The task is to pick, from 10 crystals with the zinc-blende structure, the one whose cohesive energy is 1.8 eV/atom within 0.1 eV/atom. We work through the candidates one by one, using Hartree-Fock in VASP 6.6.1. Before these calculations, the crystal structures had been relaxed with a different method, AFQMC. The table below gives the mean atomic mass of each candidate, which we know beforehand.

```json
[
  {"candidate": "BeS", "mean atomic mass (u)": 20.5},
  {"candidate": "CdS", "mean atomic mass (u)": 72.2},
  {"candidate": "SnC", "mean atomic mass (u)": 65.4},
  {"candidate": "SiC", "mean atomic mass (u)": 20.0},
  {"candidate": "BeO", "mean atomic mass (u)": 12.5},
  {"candidate": "SiGe", "mean atomic mass (u)": 50.4},
  {"candidate": "ZnS", "mean atomic mass (u)": 48.7},
  {"candidate": "AlN", "mean atomic mass (u)": 20.5},
  {"candidate": "ZnTe", "mean atomic mass (u)": 96.5},
  {"candidate": "MgSe", "mean atomic mass (u)": 51.6}
]
```

Earlier results tell us something helpful about crystals with the zinc-blende structure: those with a higher mean atomic mass mostly have a lower cohesive energy. We let this guide the search.

Starting with SiC, we get a cohesive energy of 4.5 eV/atom. To bring the value down toward the target, we try CdS, with a higher mean atomic mass of 72.2 u. The result is 1.8 eV/atom. This is within the tolerance of the target, so this crystal is the one we were looking for.